The aim is to find the biaxial strain in the (001) plane at which the longitudinal speed of sound of GaSb (zinc blende) comes to 4.132 km/s, within 0.008 km/s, using PBEsol calculations in Quantum ESPRESSO 7.5. Calculations can be carried out only at the following settings: -3.6, -2.4, -1.2 and 0 %.

Starting at -3.6 %, the result is 4.245 km/s.

With the first run at the end of the available range and its result too high, all remaining candidates lie on one side. -2.4 % is tried next and gives 4.180 km/s.

The last two runs, joined by a straight line, put the target near -1.5 %. -1.2 % is the closest available setting and gives 4.137 km/s.

The search is complete, since this value is within the tolerance.